**Matching a required effective hole mass across crystals that contain scandium**

To determine which of 14 crystals that contain scandium has an effective hole mass of 1.378 mₑ (tolerance 0.040 mₑ), successive LDA calculations were performed in CP2K 2026.2, one candidate at a time. All calculations were carried out on structures relaxed beforehand with PBEsol.

The table below gives the band gap of every candidate as known from previous calculations.

```json
[
  {"candidate": "ScZnInO4", "structure": "R3m", "band gap (eV)": 1.7},
  {"candidate": "ScAl4InN6", "structure": "Cm", "band gap (eV)": 2.5},
  {"candidate": "Sc2Al3B3N8", "structure": "Pm", "band gap (eV)": 2.0},
  {"candidate": "Sc3InN4", "structure": "I4/mmm", "band gap (eV)": 0.5},
  {"candidate": "Sc2In3B3N8", "structure": "Pm", "band gap (eV)": 1.0},
  {"candidate": "Sc3Al2InN6", "structure": "Cm", "band gap (eV)": 1.8},
  {"candidate": "Sc3AlN4", "structure": "P-6m2", "band gap (eV)": 0.9},
  {"candidate": "MgScGaO4", "structure": "R3m", "band gap (eV)": 3.1},
  {"candidate": "ScAl2BiO6", "structure": "P4_2/mcm", "band gap (eV)": 2.3},
  {"candidate": "YScAl2N4", "structure": "Pmm2", "band gap (eV)": 0.7},
  {"candidate": "ScGa2In3P6", "structure": "Cm", "band gap (eV)": 0.8},
  {"candidate": "Sc3InN4", "structure": "R-3m", "band gap (eV)": 0.5},
  {"candidate": "YScAl2O6", "structure": "P-3m1", "band gap (eV)": 3.9},
  {"candidate": "YSc2Al3N6", "structure": "C2", "band gap (eV)": 0.7}
]
```

In previous work on crystals that contain scandium, crystals with a larger band gap were found for the most part to have a larger effective hole mass. This observation informed the order in which candidates were examined. The first candidate, ScGa2In3P6, gave an effective hole mass of 0.235 mₑ. With the result below the target, the search moved to MgScGaO4, whose band gap is larger at 3.1 eV, and obtained 1.405 mₑ. This crystal thus satisfies the target of 1.378 mₑ and concludes the search.